A crystal with a formation energy of -0.431 eV/atom, within a tolerance of 0.100 eV/atom, is sought among 12 crystals of space group C2. Calculations are performed one crystal at a time, with PBE in VASP. For each candidate, the volume per atom has been obtained in earlier calculations. These values are listed here.

\begin{tabular}{lr}
\hline
candidate & volume per atom (Å³) \\
\hline
Si2SnSe6 & 28.9 \\
In2CuAgSe2S2 & 25.2 \\
Zr6NbGeO16 & 11.4 \\
Li4SiCO6 & 10.6 \\
Zr3Hf5Si8 & 17.3 \\
Ga2In2SbAs2P & 27.2 \\
Al8Cu3Pt & 15.3 \\
Nb4As3P & 17.3 \\
Zr2HfTiN4 & 11.4 \\
ScAlSi2O7 & 10.7 \\
Cd4Bi6ICl & 37.3 \\
GaInTeS & 29.8 \\
\hline
\end{tabular}

For crystals of space group C2, earlier results indicate that the formation energy is mostly higher where the volume per atom is larger. The candidates are chosen on this basis.

The search begins with Si2SnSe6, giving -0.301 eV/atom. As the last result is too high, Ga2In2SbAs2P, with a smaller volume per atom (27.2 Å³), was calculated next and gave -0.240 eV/atom. The result for Ga2In2SbAs2P moved away from the target, contrary to the rule of thumb, so the volume per atom is evidently not the only factor. The search continues. To bring the value down, the search moved to a smaller volume per atom: In2CuAgSe2S2, with 25.2 Å³, gave -0.438 eV/atom. The result lies within the tolerance, and the crystal is taken as the one that was looked for.